Which of 10 crystals of space group I-42m has a volume per atom within 0.700 Å³ of 20.070 Å³? Candidates are calculated one by one with MACE-MPA-0 in MACE.

The following table gives the known mean atomic mass of each candidate.

<table>
<tr><th>candidate</th><th>mean atomic mass (u)</th></tr>
<tr><td>ZnBePb2As4</td><td>98.56</td></tr>
<tr><td>ZrHf2NbO8</td><td>55.76</td></tr>
<tr><td>CoAg2SnS4</td><td>65.20</td></tr>
<tr><td>NiSi3P4</td><td>33.36</td></tr>
<tr><td>ZrHfNb2O8</td><td>48.63</td></tr>
<tr><td>Ca2AlAgTe4</td><td>90.68</td></tr>
<tr><td>MnFeCo6Ni6Pt2</td><td>75.42</td></tr>
<tr><td>BeCd3S4</td><td>59.31</td></tr>
<tr><td>Hf3SnO8</td><td>65.18</td></tr>
<tr><td>GaCd2AgSe4</td><td>89.79</td></tr>
</table>

The choice is guided by earlier results for crystals of space group I-42m: a larger volume per atom is mostly found where the mean atomic mass is higher.

1. The first candidate is Ca2AlAgTe4, with a volume per atom of 38.346 Å³.
2. The value exceeds the target, so the search moves to a lower mean atomic mass. ZrHf2NbO8, at 55.76 u, gives 11.377 Å³.
3. Joining the two most recent results by a straight line indicates a mean atomic mass of about 67.02 u. Among those left, CoAg2SnS4 (65.20 u) lies nearest and gives 22.735 Å³.
4. Fitting a straight line to the last two points gives a target mean atomic mass near 62.99 u. Hf3SnO8, with 65.18 u, is the nearest candidate left and gives 11.441 Å³.

No remaining candidate has a mean atomic mass between 65.18 u and 65.20 u, which is where the results and the search rule place the wanted crystal. The search therefore ends without a match after four runs. Of the crystals computed, CoAg2SnS4 came closest, with 22.735 Å³.